### Searching crystals that contain zirconium for a chosen maximum zone-centre phonon frequency without LO shift

Our target is a maximum zone-centre phonon frequency without LO shift of 1027.4 cm⁻¹, with a tolerance of 30.0 cm⁻¹, somewhere among 12 crystals that contain zirconium. We calculate the candidates one by one with PET-OMat-S in UPET 0.3.1. To guide the choice, here is the mean atomic mass of every candidate, known before the search.

\begin{tabular}{lr}
\hline
candidate & mean atomic mass (u) \\
\hline
Zr2RuC (P6\_3/mmc) & 73.9 \\
ZrHfNb4N6 (C2/m) & 60.4 \\
SrZrAl8 (C2/m) & 39.5 \\
CaZrMn4Si4 (C2/m) & 46.3 \\
Zr3Si3N8 (P-6) & 33.6 \\
ZrC12 (Fm-3m) & 18.1 \\
Zr3VN4 (Cmmm) & 47.6 \\
ZrHfNbN3 (P3m1) & 67.4 \\
ZrB2 (P6/mmm) & 37.6 \\
ZrPd7As2 (I4/mmm) & 98.6 \\
ZrHfNiP (P2\_1/m) & 89.8 \\
ZrV2Co2 (I4/mmm) & 62.2 \\
\hline
\end{tabular}

Among crystals that contain zirconium, a higher mean atomic mass has mostly gone with a lower maximum zone-centre phonon frequency without LO shift in earlier results, and the search uses this to choose the next candidate.

1. For the first candidate, ZrV2Co2, the calculation gives 288.6 cm⁻¹.
2. The result is below the target. We move to a crystal with a lower mean atomic mass, ZrC12 at 18.1 u, and obtain 1014.6 cm⁻¹.

This crystal therefore meets the target of 1027.4 cm⁻¹, and the search is complete after two runs.